# Screening crystals that contain indium for a chosen value of band gap

Using B3LYP in PySCF 2.15.1, we calculate the band gap of 12 crystals that contain indium one at a time until one reaches 0.866 eV, within 0.050 eV. Before these calculations, the structures were relaxed with PBE, which is not the method used for the values themselves.

For each candidate, the mean atomic mass is known in advance, as the following table shows.

| candidate | mean atomic mass (u) |
|---|---|
| In3As2N (I-4m2) | 84.72 |
| AlInSbAs (Pmm2) | 84.62 |
| AlGa2InSb4 (P-4m2) | 96.04 |
| InSb (wurtzite) | 118.29 |
| Al2In2Sb2AsP (Pmm2) | 79.13 |
| In3Sb2P (I-4m2) | 103.16 |
| AlInSbAs (R3m) | 84.62 |
| GaInSb2 (P-4m2) | 107.02 |
| GaInSbAs (P3m1) | 95.31 |
| In2CdSe4 (I-42m) | 93.99 |
| AlGaIn2As4 (Pm) | 78.25 |
| In2AsP (P3m1) | 83.88 |

Earlier results for crystals that contain indium show that those with a higher mean atomic mass mostly have a smaller band gap, and we use this to guide the choice of the next candidate.

1. AlGa2InSb4 is calculated first, and its band gap is 0.000 eV.
2. The result is too low, so we pick AlGaIn2As4, which has a lower mean atomic mass of 78.25 u. Its calculation gives 0.900 eV.

This is the crystal we were looking for, so the search ends here after two runs.